**The biaxial strain in the (0001) plane at which Al2CS (R3m) reaches a given density**

This part of the data set asks at which biaxial strain in the (0001) plane the density of Al2CS (R3m) reaches 2.59 g/cm³, within 0.01 g/cm³. The answer comes from calculations with PBE in the unnamed code. Calculations exist at -3.6, -2.4, -1.2 and 0 %. Settings in between were not run.

The first setting tried is −3.6 %, and the result is 2.74 g/cm³.

We know that stretching a crystal usually lowers its density. With the value so far too high, the next run is placed at −1.2 %. It gives 2.64 g/cm³.

Following a straight line through the two most recent runs, the target would be met at roughly 0.0 %. At 0 %, the nearest setting, the result is 2.59 g/cm³.

Since this falls within the tolerance, the search is complete.